Finding the strain along [010] under uniaxial stress that gives ZnCd4HgTe6 (Pm) a desired volume per atom

For ZnCd4HgTe6 (Pm), the strain along [010] under uniaxial stress is sought at which its volume per atom comes to 34.33 Å³, within 0.02 Å³, by means of r2SCAN calculations performed with VASP 6.6.1. Calculations are available only at 0, +0.75, +1.5 and +2.25 %, so the answer can be given only in terms of these settings.

The first run, at 0 %, gives 34.11 Å³. The value obtained so far is too low, and since stretching a crystal usually gives it more volume, the next run was placed at +1.5 %, which gave 34.28 Å³. From a straight line through the last two results, the target should be reached at about +1.94 %, and the run at the nearest available setting, +2.25 %, yields 34.36 Å³. The search ends without a setting that meets the tolerance. The target of 34.33 Å³ lies between the results at the neighbouring settings +1.5 % and +2.25 %, yet neither comes close enough, the nearer being +2.25 % with 34.36 Å³. A straight line between the two results would reach the target at about +1.97 %.

The runs described above are collected in the table below, in the order in which they were carried out.

| strain (%) | volume per atom (Å³) |
|---|---|
| 0 | 34.11 |
| 1.5 | 34.28 |
| 2.25 | 34.36 |